Search over strain along the line at right angles to a shortest lattice vector under uniaxial stress for BiSb3Te4Se2 (single layer). Target electron affinity: 4.240 eV ± 0.008 eV. Method PBE, program VASP. Structures were relaxed beforehand with PBEsol. The available settings are -0.8, 0, +0.8 and +1.6 %, and no others can be run.

First run at 0 % gives 4.291 eV. Above target. One run does not show which way to go, so +0.8 % is tried next: 4.345 eV.

Drawing a line through the last two results gives about -0.76 %. At -0.8 % the result is 4.241 eV. This result is close enough to 4.240 eV, and the search ends.